The goal is a mean nearest-neighbour distance of 3.027 Å, within 0.030 Å. The candidates are 14 crystals of space group I4/mcm. We compute them one by one using PET-OMAD-S in UPET.

Each candidate comes with a known mean atomic mass. The table shows these values.

```
candidate  mean atomic mass (u)
Al2Au                      83.6
GaInTe2                   109.9
KInSe2                     78.0
BaPbO3                     78.5
Ti5SiB2                    36.1
SrBe2N2                    26.7
SrHfO3                     62.8
CaTiO3                     27.2
Mo5SiB2                    66.2
PbTiO3                     60.6
TlPbBr3                   130.3
SrTiO3                     36.7
ZnGeTe2                    98.3
SrZrO3                     45.4
```

We can lean on earlier results for crystals of space group I4/mcm. In those, the mean nearest-neighbour distance is mostly larger where the mean atomic mass is higher. So we pick candidates with that in mind.

1. We calculate BaPbO3 first and get 2.290 Å.
2. Below target. We go to TlPbBr3, with its higher mean atomic mass of 130.3 u, and get 3.045 Å.

That result falls inside the tolerance. The search ends here with this crystal, after two runs.